Runs with r2SCAN in the unnamed plane-wave code are used to pin down the biaxial strain in the (11-20) plane at which the density of GaP (R-3m) equals 4.07 g/cm³, to within 0.01 g/cm³. For reference, the available settings are -1, -0.5, 0, +0.5 and +1 %, and no others.

At -1 % the calculation returns 4.17 g/cm³. Current result too high. Physically, stretching a crystal usually lowers its density. That points towards 0 %, which returns 4.11 g/cm³. A straight line through the last two runs reaches the target at about +0.67 %. The nearest setting available is +0.5 %, which gives 4.07 g/cm³. This meets the target of 4.07 g/cm³ to within the tolerance, and the search ends.